The question is which of 8 crystals of space group Cm that contain selenium has a band gap of 2.4 eV, within 0.1 eV. The band gap is calculated with HSEsol in VASP 6.6.1, one candidate at a time. Structural relaxation preceded these calculations and used PBE. Each candidate comes with a known mean atomic mass, listed here.

| candidate | mean atomic mass (u) |
|---|---|
| Ge2Sb2Se5 | 87.1 |
| Cd2SeS | 84.0 |
| Li4SiGeSe6 | 50.2 |
| Ba4Cu2Se3O3 | 80.1 |
| Ge2BiSbSe5 | 96.8 |
| Ge3TeSeS | 76.1 |
| GePb3TeSe3 | 132.3 |
| Sn2Sb2Se5 | 97.3 |

The choice is guided by earlier results for crystals of space group Cm that contain selenium: in these, a higher mean atomic mass mostly comes with a smaller band gap.

First, Ge2BiSbSe5 is calculated, giving a band gap of 0.6 eV.

Since the result falls short of the target, the next choice is Li4SiGeSe6, whose mean atomic mass of 50.2 u is lower. It yields 2.4 eV.

The search therefore ends here, with this crystal as the one sought.